The question is at which pressure the mean nearest-neighbour distance of HfSn3O8 (P2) reaches 2.0352 Å, within 0.0020 Å. I answered it with PET-OMat-S calculations in UPET 0.3.1. The runs are limited to 0, 3, 6 and 12 GPa.

I started at 0 GPa. That gives 2.0592 Å.

Right now the value is too high. Since pressure usually brings the atoms closer together, I moved to 3 GPa. The value there is 2.0471 Å.

Drawing a straight line through the last two points puts the target near 6.0 GPa. The nearest setting I can use is 6 GPa. It gives 2.0362 Å.

That result meets the target within the tolerance. No further runs are needed.

I have put every run in the table below, in order.

| pressure (GPa) | mean nearest-neighbour distance (Å) |
|---|---|
| 0 | 2.0592 |
| 3 | 2.0471 |
| 6 | 2.0362 |